### Finding a crystal with the wanted minimum direct gap among crystals that contain silicon

Using LDA in CP2K, we go through 11 crystals that contain silicon one by one, looking for a minimum direct gap of 1.44 eV within 0.10 eV. The crystal structures used here had been relaxed beforehand with PBE.

The mean atomic mass of each candidate is known beforehand and is shown below.

```
candidate    structure  mean atomic mass (u)
Si6GeC5           P31m                 25.10
RbInSiO4          P6_3                 41.77
SiGe5N8          F-43m                 35.95
SnSiO4        I4_1/amd                 35.13
Si2Ge               Cm                 42.93
Si2SnO6           C222                 30.10
Si2GeO6           C222                 24.98
Si2GeN4         P2_1/m                 26.40
Si10GeSn            Cm                 39.35
RbScSiO4          P6_3                 31.79
In4SiGe3O14       R-3m                 42.24
```

Earlier results for crystals that contain silicon show that those with a higher mean atomic mass mostly have a smaller minimum direct gap, which helps choose where to look next. First up is RbInSiO4, with a minimum direct gap of 2.67 eV. The value lies above the target, and Si2Ge, whose mean atomic mass of 42.93 u is higher, is tried next. The result is 0.44 eV. Too low a value calls for a lower mean atomic mass. The candidate In4SiGe3O14, with 42.24 u, is calculated next and gives 1.02 eV. No candidate left to try has a mean atomic mass between 41.77 u and 42.24 u, which is where the results so far and the search rule place the wanted crystal. The search therefore ends without finding it. For reference, the closest value was 1.02 eV, for In4SiGe3O14.